### Screening crystals of space group I4mm for a given phonon-limited resistivity at 300 K

Among 9 crystals of space group I4mm, one with a phonon-limited resistivity at 300 K of 16 μΩ cm, within 1 μΩ cm, is sought. Candidates are calculated one at a time with PBEsol in the unnamed plane-wave code. The table lists the Drude plasma energy for each candidate, taken from earlier calculations.

```
candidate,Drude plasma energy (eV)
TiWGe,3.3
LaGa3Rh,4.9
SrNiGe3,4.8
SnP,7.5
MoSiGe,2.3
BaAl3Cu,4.9
SnAs,7.2
SnSb,7.1
BaGa3Pt,5.0
```

Earlier results for crystals of space group I4mm link Drude plasma energy and phonon-limited resistivity at 300 K: where the Drude plasma energy is higher, the phonon-limited resistivity at 300 K is mostly lower. This rule guides the search. First up is LaGa3Rh, with a result of 34 μΩ cm. Since the value is too high, SnP follows, with its higher Drude plasma energy of 7.5 eV. The result is 8 μΩ cm. Linear estimate from the last two results: a Drude plasma energy of about 6.7 eV. The closest remaining candidate is SnSb, at 7.1 eV, giving 12 μΩ cm. Since the value is too low, BaGa3Pt follows, with its lower Drude plasma energy of 5.0 eV. The result is 26 μΩ cm. The results and the rule behind the search point to a Drude plasma energy between 5.0 eV and 7.1 eV, and none of the untried candidates lies within that range. Of the crystals computed in four runs, SnSb came closest, at 12 μΩ cm.